The task is to find the biaxial strain in the (100) plane at which Cu2HgI4 (I-42m) has a volume per atom of 32.71 Å³, to within 0.08 Å³. The calculations use GFN1-xTB in tblite. Only the following settings are available for runs: -2.4, -1.2, 0, +1.2 and +2.4 %.

The first run, at 0 %, gives 33.48 Å³.

The value so far is too high. Since stretching a crystal usually gives it more volume, the next setting should be -2.4 %. The run at -2.4 % gives 32.68 Å³. With 32.68 Å³ at -2.4 %, the target is met. In total we needed two runs.